At which pressure does the lattice parameter c of NiPt2IrSi4 (Pm) reach 5.944 Å, within 0.006 Å? We answer this with MACE-MPA-0 calculations in MACE 0.3.16. The settings available for the runs are 0, 4, 8 and 16 GPa, and no others.

At 0 GPa, the first result is 6.012 Å. Because pressure usually shortens the lattice parameters and the current value is too high, the next setting to try is 8 GPa. This yields 5.943 Å. The value lies within the tolerance of the target, so no further runs are needed.